**Looking through crystals of space group Pm for a set minimum direct gap**

The task is to find, among 11 crystals of space group Pm, one with a minimum direct gap of 5.0 eV, give or take 0.2 eV. Each candidate is calculated in turn with r2SCAN in the unnamed code.

We already know the mean atomic mass of all candidates. Here it is:

```
candidate   mean atomic mass (u)
Ga7BN8                     38.18
Si5GeN8                    23.22
Mg4ClF7                    22.14
Al5Ga3N8                   28.51
MgGaInSnN4                 47.95
Ga7BP8                     46.67
K2TaNbO6                   44.80
HfSi7C8                    29.45
LaScBr4Cl2                 71.80
TaNbSb2O10                 48.38
Ga7BAs8                    68.64
```

The choice of candidates draws on a trend seen in crystals of space group Pm. There, a higher mean atomic mass mostly goes with a smaller minimum direct gap.

The first calculation is for HfSi7C8. It yields 2.3 eV.

The result falls short. We turn to a crystal with a lower mean atomic mass: Mg4ClF7, at 22.14 u. Its result is 5.1 eV.

This crystal matches 5.0 eV closely enough. The search is over.